Out of 10 crystals of space group P4/mmm, which one has a density of 5.258 g/cm³ within 0.200 g/cm³? Candidates are calculated one at a time with r2SCAN in the unnamed plane-wave code to answer this. Each candidate comes with a known mean atomic mass, listed here.

```
candidate	mean atomic mass (u)
VRuSi4	44.1
Sr2TiBiO6	52.8
SrAgO2	56.9
Ni2AuSn	108.3
Ti2SnPb3O9	65.3
SrLaFe2O5	46.5
TiAl2Cu	41.3
Ti3Cu2Mo	61.1
WTeO6	50.9
TiVSi2	38.7
```

Among crystals of space group P4/mmm, earlier results indicate that a higher mean atomic mass usually goes with a higher density. That trend is used to guide the search.

The first candidate is Ti2SnPb3O9, and its density comes out at 8.575 g/cm³. As the result lies above the target, the search continues with TiAl2Cu, where the mean atomic mass is lower at 41.3 u, and obtains 4.750 g/cm³. Following a linear estimate based on the last two results, a mean atomic mass near 44.5 u should hit the target. Among the candidates left, VRuSi4 (44.1 u) is nearest and gives 5.025 g/cm³. As the result lies below the target, the search continues with SrLaFe2O5, where the mean atomic mass is higher at 46.5 u, and obtains 5.921 g/cm³. Unfortunately this one ends without a hit. Every result so far, read together with the rule that steered the search, points to a mean atomic mass between 44.1 u and 46.5 u, and none of the candidates we haven't tried yet lies in that range. For the record, VRuSi4 came closest to 5.258 g/cm³ with 5.025 g/cm³.